## Finding the thickness of a hydrogen-capped film with (001) faces that gives SiGe2 (C2/c) a desired band gap

At which thickness of a hydrogen-capped film with (001) faces does the band gap of SiGe2 (C2/c) come to 1.813 eV, within 0.020 eV? We settle this by calculations with HSE06@PBE in GPAW 26.7.0. All structures were first relaxed with r2SCAN and then used as they were. Calculations are available only at the following settings: 6.5, 9.7, 12.9 and 16.2 Å.

The first run, at 12.9 Å, gives 1.465 eV. This is too low, and from one run alone we cannot tell which way to go. A second run at 16.2 Å gives 1.371 eV. The result moved the wrong way, so the next run lies on the other side, at 9.7 Å, and gives 1.586 eV. We are closer but not there yet, so the next run goes further, to 6.5 Å. It yields 1.821 eV. With that, the target is met within the tolerance, and the search ends.